**Finding the thickness of a film with (110) faces that gives ZnSe (zinc blende) a chosen minimum direct gap**

Goal: a minimum direct gap of 2.095 eV for ZnSe (zinc blende), within 0.020 eV, by choosing the thickness of a film with (110) faces. Method: AM05, run in SIESTA. The crystal structures were relaxed beforehand with PBE. Only the settings 6.1, 8.1, 10.1 and 12.2 Å are open to us.

The search starts at 10.1 Å, which gives 1.945 eV. We are below the target. To learn the direction, a second run is needed. At 8.1 Å it gives 2.103 eV. This falls within the tolerance. No further runs are needed.